**Adjusting the biaxial strain in the (0001) plane to set the mean nearest-neighbour distance of MgTi2NiO6 (R3)**

At which biaxial strain in the (0001) plane does the mean nearest-neighbour distance of MgTi2NiO6 (R3) reach 1.918 Å, within 0.001 Å? We answer this with PBEsol calculations in SIESTA 5.4.2. We can run calculations at -1, 0, +1 and +2 %, and at no other settings.

We start at -1 %, which gives 1.892 Å.
It is well established that stretching a crystal usually moves its atoms apart. With the current value too low, the sensible next choice is +1 %, and it yields 1.910 Å.
A linear estimate through the two most recent results points to about +1.9 %. At +2 %, the nearest setting available, we get 1.918 Å.
Since this lies within the tolerance, no further runs are needed.